Selecting a crystal by its density of states near the Fermi level from among crystals that contain tungsten

Which of the 12 crystals that contain tungsten reaches a density of states near the Fermi level of 0.488 states/eV per atom, within 0.030 states/eV per atom? The candidates are calculated in turn with LDA, using FLEUR MaX-R8.1. Before the present calculations, all structures were relaxed with PBEsol.

The following table gives the known mean atomic mass of every candidate.

```
candidate   structure  mean atomic mass (u)
Al5PtW2        P4/mmm                 87.21
TaWN2            Imm2                 98.20
Pt6WMo2          C2/m                171.80
TiRu2W         P4/mmm                108.46
AlW              Cmmm                105.41
AlWCN            P3m1                 59.21
TiTaW2         P4/mmm                149.12
NbW3       Cu3Au type                161.11
WMoN2            Pmm2                 76.95
Nb6W             Fmmm                105.90
Hf2VMn4W         R-3m                101.44
GaPt2W        Heusler                160.93
```

For crystals that contain tungsten, earlier results indicate that a higher mean atomic mass mostly goes with a higher density of states near the Fermi level, and the choice of candidates is guided by this.

1. We begin with NbW3, which gives 1.421 states/eV per atom.
2. The result exceeds the target. The next candidate therefore has a lower mean atomic mass: WMoN2 (76.95 u), which gives 0.514 states/eV per atom.

This crystal is therefore the one that was sought, and the search ends here.